Searching crystals that contain gold for a chosen maximum atomic spin moment

The search covers 14 crystals that contain gold. Its aim is a maximum atomic spin moment of 3.293 μB, within 0.100 μB. Each step is one calculation with PBE in GPAW 26.7.0. Earlier calculations provide the density of states near the Fermi level for all candidates. The table gives them.

```
candidate              DOS within 0.2 eV of the Fermi level (states/eV per atom)
Mn2NiAuBi2 (R3m)                                                           0.239
FeAu3 (C2/m)                                                               0.731
MnNi2Au (Pmm2)                                                             0.939
ScFeAu2O4 (P-3m1)                                                          0.363
Fe2CoAu (P4/mmm)                                                           1.017
Mn2NiAuSb2 (R3m)                                                           0.241
Fe2CuAuAs2 (P-4m2)                                                         0.911
CoAuPb4 (I422)                                                             0.811
Ni2AuIr (Pmmm)                                                             1.464
NiAu2Pd (P4/mmm)                                                           1.163
MnAlAu2 (Heusler)                                                          0.405
MnAuSi (half-Heusler)                                                      0.211
CoAu (P4/mmm)                                                              1.217
CoCu3Au2 (P2/m)                                                            0.596
```

Earlier results for crystals that contain gold show a trend. Those with a higher density of states near the Fermi level mostly have a smaller maximum atomic spin moment. This guides the choice of candidate. The calculation for CoAuPb4 comes first. Its maximum atomic spin moment is 1.429 μB. The value is too low. The search moves to a lower density of states near the Fermi level. For Mn2NiAuBi2, with 0.239 states/eV per atom, the result is 3.994 μB. If the last two results are joined by a straight line, the target corresponds to a density of states near the Fermi level of roughly 0.395 states/eV per atom. Among those not yet calculated, MnAlAu2 (0.405 states/eV per atom) is nearest, and the result is 3.691 μB. The linear estimate from the last two results is a density of states near the Fermi level of roughly 0.623 states/eV per atom. CoCu3Au2, with 0.596 states/eV per atom, is the closest of those left, and its result is 1.649 μB. No match was found. For the wanted crystal, the density of states near the Fermi level should lie between 0.405 states/eV per atom and 0.596 states/eV per atom. This follows from the results so far and from the rule that guided the search. No candidate left untried falls between these values. The result nearest to this range was that of MnAlAu2, at 3.691 μB.